The density of ZrSi2GeO8 (C2/m) depends on the biaxial strain in the (001) plane. We look for the setting that gives 4.907 g/cm³, within 0.006 g/cm³. Each run uses PBEsol in CP2K. Our data set gives results at 0, +0.8, +1.6 and +2.4 % only.

Run one uses 0 % and yields 5.016 g/cm³. Physics points the way here: stretching a crystal usually lowers its density. With the value too high, we pick +1.6 %. The result is 4.941 g/cm³. Fit a straight line to the last two points. It predicts the target at about +2.33 %. At +2.4 %, the nearest setting, we obtain 4.903 g/cm³. This meets the target of 4.907 g/cm³. The search ends.